Finding a crystal with a wanted formation energy among crystals that contain boron

I searched 8 crystals that contain boron for a formation energy of -0.4392 eV/atom, allowing 0.0400 eV/atom. The calculations were made with rev-vdW-DF2 in Quantum ESPRESSO, one candidate after another.

For each candidate, the volume per atom has been calculated previously and is given in the following table.

```
candidate  structure  volume per atom (Å³)
BSbAs2         P-3m1                  19.7
AlB3N4         P-6m2                  10.8
InBN2          P-62m                  12.5
Al3B5As8        Pmm2                  21.1
B3PN2             Cm                   9.7
Ga3B3AsN5       P3m1                  10.2
B6SbN5           R32                  10.8
AlBN2           Cmm2                  11.8
```

Earlier results for crystals that contain boron show that those with a larger volume per atom mostly have a higher formation energy. I used this to guide the choice of candidates.

For B3PN2, the first candidate, the result was -0.6897 eV/atom.

Since this falls short of the target, I turned to a crystal with a larger volume per atom, namely InBN2 (12.5 Å³), and obtained -0.1364 eV/atom.

Since this exceeds the target, I turned to a crystal with a smaller volume per atom, namely Ga3B3AsN5 (10.2 Å³), and obtained -0.4542 eV/atom.

This is the crystal I was looking for, so the search ends here.